Among 9 films with (11-20) faces that contain nitrogen, we look for a crystal whose maximum atomic spin moment equals 1.783 μB within 0.080 μB. Each candidate is calculated in turn with PBEsol in VASP 6.6.1.

Earlier calculations provide the density of states near the Fermi level for every candidate, as the following table shows.

| candidate | crystal structure | film | DOS within 0.2 eV of the Fermi level (states/eV per atom) |
|---|---|---|---|
| CrMo3C2N2(11-20) | P-3m1 | 4.2 Å | 0.725 |
| Ti4AlCoN2(11-20) | P-6m2 | 5.9 Å | 0.714 |
| Na2MnN2(11-20) | P-3m1 | 8.9 Å | 0.241 |
| Hf2CrCN2(11-20) | P3m1 | 7.9 Å | 0.333 |
| TiCrCN(11-20) | R3m | 8.9 Å | 0.558 |
| TaVN2(11-20) | P-6m2 | 5.7 Å | 0.526 |
| HfTiN2(11-20) | P-6m2 | 8.9 Å | 0.567 |
| TiN(11-20) | WC type | 7.2 Å | 0.623 |
| MgMnMo2N4(11-20) | P-3m1 | 4.3 Å | 0.565 |

In earlier results for films with (11-20) faces that contain nitrogen, the maximum atomic spin moment is mostly smaller where the density of states near the Fermi level is higher. This guides which candidate we examine next. The first candidate, Ti4AlCoN2(11-20), gives 0.714 μB. This is too low, so we turn to a crystal with a lower density of states near the Fermi level: TaVN2(11-20), with 0.526 states/eV per atom, gives 0.654 μB. With TaVN2(11-20), the result moves the wrong way, against the rule of thumb. This means density of states near the Fermi level does not account for everything, and we go on with the search. Since the result is too low, the next candidate has a lower density of states near the Fermi level. For Hf2CrCN2(11-20) (0.333 states/eV per atom), we obtain 1.745 μB. This crystal meets the requirement, and no further candidates need checking.